## Tuning the volume per atom of SiGeO4 (I-4) by share of O replaced by S

The task is to determine the share of O replaced by S that brings the volume per atom of SiGeO4 (I-4) to 17.4 Å³, allowing a deviation of 0.4 Å³. Each run is an r2SCAN calculation in VASP. Consider only 0, 25, 50, 75 and 100 %, since runs at any other setting are not possible here.

Start with 50 %. The result is 19.2 Å³. This is too high. One run does not show which direction lowers the value, so a second run is made at 100 %. It gives 23.2 Å³.

The line through the two most recent results meets the target at roughly 27 %. Rounded to an available setting, this is 25 %, giving 17.2 Å³. The tolerance is satisfied, and the search is complete.